**Finding the pressure that gives TaVSe5 (I4mm) the wanted net spin moment per atom**

The goal is a net spin moment per atom of 0.087 μB for TaVSe5 (I4mm), with a tolerance of 0.010 μB, and the setting we vary is the pressure. Each run is a PBE calculation in VASP. We can only run the calculation at a fixed set of settings, namely 0, 1.5, 3 and 4.5 GPa.

So first we try 4.5 GPa. That gives 0.000 μB. So the opening run was at the edge of the range, and it gave too low a value. There is no room to go further out, which means every remaining candidate is on one side. We take 1.5 GPa next and get 0.050 μB. If we draw a straight line through the last two runs, it reaches the target at about -0.7 GPa. The nearest setting we can use is 0 GPa, and that gives 0.118 μB. The search stops with no setting found. The two neighbours 0 GPa and 1.5 GPa bracket the target, 0.087 μB, but both results are outside the tolerance. We report 0 GPa as the closest, at 0.118 μB, and note that a straight line between the two results reaches the target at about 0.7 GPa.